The task is to find, among 11 films with (11-20) faces, a crystal with a surface energy of 0.666 J/m² within 0.080 J/m². We use PET-OMat-S in UPET and treat the candidates one by one. Earlier calculations give the mean nearest-neighbour distance of each candidate, as the following table lists.

| candidate | crystal structure | film | mean nearest-neighbour distance (Å) |
|---|---|---|---|
| In3Ag5(11-20) | P-3m1 | 6.2 Å | 2.91 |
| GaInSe3(11-20) | R3c | 13.6 Å | 2.46 |
| WSiC2(11-20) | P6_3mc | 6.2 Å | 1.89 |
| CrCdSe2(11-20) | R3m | 4.2 Å | 2.52 |
| NiPd2IrSi2(11-20) | P3m1 | 4.0 Å | 2.31 |
| MgCdSeS(11-20) | P3m1 | 4.2 Å | 2.45 |
| CoNiCu(11-20) | P3m1 | 3.7 Å | 2.37 |
| TaW2C3(11-20) | P-6m2 | 5.9 Å | 2.09 |
| RuMoN2(11-20) | P6_3/mmc | 4.3 Å | 2.04 |
| Al4InAs2P3(11-20) | R3m | 8.0 Å | 2.39 |
| CrCuS2(11-20) | R3m | 5.2 Å | 2.25 |

The choice of the next candidate follows a trend seen in earlier results for films with (11-20) faces: a larger mean nearest-neighbour distance mostly comes with a lower surface energy.

A first calculation, for CoNiCu(11-20), returns 2.195 J/m². Too high a value calls for a larger mean nearest-neighbour distance. With 2.91 Å, In3Ag5(11-20) fits, and its calculation yields 0.512 J/m². We are below the target and move to CrCdSe2(11-20), whose mean nearest-neighbour distance of 2.52 Å is smaller. This gives 0.236 J/m². Contrary to the rule of thumb, CrCdSe2(11-20) takes us further from the target. The mean nearest-neighbour distance alone does not decide the outcome, and the search goes on. Since the result falls short of the target, the next candidate has a smaller mean nearest-neighbour distance. We take Al4InAs2P3(11-20) (2.39 Å) and find 0.702 J/m². Al4InAs2P3(11-20) reaches 0.666 J/m² within the tolerance, at 0.702 J/m². This ends the search.